# Screening of crystals of three elements for a prescribed effective hole mass

Target: effective hole mass of 1.0 mₑ, tolerance 0.1 mₑ. Candidates: 10 crystals of three elements. Method: LDA. Program: VASP 6.6.1. Calculations are made one candidate at a time. Atomic positions and cell parameters were taken from a preceding r2SCAN+D3(BJ) relaxation. Values of minimum direct gap for all candidates are available from earlier calculations and are given in the table.

| candidate | structure | minimum direct gap (eV) |
|---|---|---|
| In8Se5S3 | Cm | 0.4 |
| Sn2SeS3 | Cm | 0.8 |
| SnPbI6 | R3 | 0.7 |
| BiSCl | Pnma | 1.8 |
| Sn4TeS7 | P3m1 | 0.7 |
| W4Se3S5 | Pm | 1.3 |
| GaIn2Se3 | P1 | 0.3 |
| SbPO4 | P2_1/m | 4.4 |
| Ga4TeSe3 | Cm | 0.5 |
| BiIO | Pnma | 2.0 |

Earlier results for crystals of three elements show that those with a larger minimum direct gap mostly have a larger effective hole mass. This guides the choice of candidates. For Sn2SeS3, the first crystal calculated, the effective hole mass comes out as 0.8 mₑ. To raise the result, W4Se3S5 is chosen, whose minimum direct gap is larger (1.3 eV). Its value is 0.8 mₑ. Below target. Selecting a larger minimum direct gap: BiIO, minimum direct gap 2.0 eV, result 0.7 mₑ. For BiIO, the deviation from the target increased, against the expected tendency. This shows that minimum direct gap is not the only factor. The search proceeds. To raise the result, SbPO4 is chosen, whose minimum direct gap is larger (4.4 eV). Its value is 0.9 mₑ. This crystal is the one sought, and the search ends.